### Finding the biaxial strain in the (10-10) plane that gives InGaZnO4 (R3m) a chosen density

At what biaxial strain in the (10-10) plane does the density of InGaZnO4 (R3m) reach 6.373 g/cm³, within 0.006 g/cm³? We answer this with calculations using PBEsol in VASP 6.6.1. Only the following settings are available for runs: -1, -0.5, 0, +0.5 and +1 %.

The first run, at 0 %, gives 6.359 g/cm³. Here stretching a crystal usually lowers its density. With the value so far too low, that places the next run at -0.5 %, and the result there is 6.389 g/cm³. No setting meets the target of 6.373 g/cm³. Its value lies between the results for the neighbouring settings -0.5 % and 0 %, but both miss the tolerance. The nearer one is 0 %, which gives 6.359 g/cm³. Interpolating linearly between them, the target would be reached at about -0.23 %.